Calculations with PET-MAD-S 1.6 in UPET are carried out on 13 crystals of space group Pmm2, one at a time, to find one with a Young's modulus of 52 GPa, within 8 GPa.

The following table gives the mean nearest-neighbour distance of each candidate, taken from previous calculations.

| candidate | mean nearest-neighbour distance (Å) |
|---|---|
| GaTlAsP | 2.478 |
| Cd3Cu5 | 2.633 |
| Ti3MoSi3Ge | 2.561 |
| TiWGe2 | 2.657 |
| BaCaAg2Si2 | 2.779 |
| AlInBiAs | 2.615 |
| Al4As3P | 2.421 |
| CaCdAsI | 2.768 |
| GaCu6Sn | 2.578 |
| MgGa2GeN4 | 1.883 |
| GaIn3SbP3 | 2.513 |
| Hg4TeSe3 | 2.707 |
| YScIn2N4 | 2.299 |

Among crystals of space group Pmm2, a larger mean nearest-neighbour distance has mostly been found together with a lower Young's modulus in earlier results, and the search is directed accordingly.

Al4As3P is taken as the first candidate. The calculated Young's modulus is 105 GPa.

This is too high, so a crystal with a larger mean nearest-neighbour distance is chosen next: GaCu6Sn, with a mean nearest-neighbour distance of 2.578 Å. It gives 125 GPa.

The result for GaCu6Sn moved away from the target, contrary to the rule of thumb, which shows that the mean nearest-neighbour distance is not the only factor. The search continues. Being above the target, this result points to a crystal with a larger mean nearest-neighbour distance. BaCaAg2Si2, whose mean nearest-neighbour distance is 2.779 Å, gives 54 GPa.

This is the crystal that was sought, and the search concludes here.